Calculations with r2SCAN in the unnamed code, made for one candidate at a time, are used to identify which of 16 crystals of three elements has a mean nearest-neighbour distance of 2.146 Å, within 0.030 Å. For all candidates, the mean atomic mass is known already, as listed here.

| candidate | structure | mean atomic mass (u) |
|---|---|---|
| LaAlGe | P-6m2 | 80 |
| ZrNiGe2 | P4/nmm | 74 |
| LiIn5Se8 | F-43m | 87 |
| Ta4GeC3 | P-43m | 104 |
| SiSn2Pb5 | R3m | 163 |
| ZnSiO3 | R3c | 28 |
| Sc3GaN4 | P4/mmm | 33 |
| ZrTi2C3 | Immm | 37 |
| Sc2AlSi2 | P4/mbm | 35 |
| GaIn2Sb3 | Imm2 | 111 |
| Ca2Sc2O5 | Ima2 | 28 |
| VWGe4 | P4/mmm | 88 |
| GaInP2 | R3m | 62 |
| Sc2AlGa | P4/mmm | 47 |
| Pb2SeS | P4mm | 131 |
| Zr2SiGe | Pmmm | 71 |

Earlier results for crystals of three elements show that those with a higher mean atomic mass mostly have a larger mean nearest-neighbour distance, and this guides the choice.

As a starting point, Sc2AlSi2 is calculated, giving a mean nearest-neighbour distance of 2.546 Å.

This is too high, so a crystal with a lower mean atomic mass comes next: ZnSiO3, whose mean atomic mass is 28 u. It gives 1.817 Å.

Because the last result is too low, Sc3GaN4 is chosen next for its higher mean atomic mass, 33 u. It yields 2.167 Å.

That crystal meets the target of 2.146 Å, and the search stops here.